Pressure as a control on the lattice parameter c of KTaSO2 (P4/mmm)

We ask at which pressure the lattice parameter c of KTaSO2 (P4/mmm) reaches 4.81 Å, within 0.01 Å, and answer with PBE calculations in VASP. Runs are available at 0, 5, 10, 15 and 20 GPa and at no other setting, so the answer must be one of these.

A first calculation at 0 GPa gives 4.95 Å. So far the result is too high. We know that pressure usually shortens the lattice parameters. This points us to 5 GPa, and the run there gives 4.87 Å. A linear estimate from the last two runs points to about 8.8 GPa. We run at 10 GPa, the closest setting we have, and get 4.81 Å. The result matches 4.81 Å within the tolerance, which ends the search.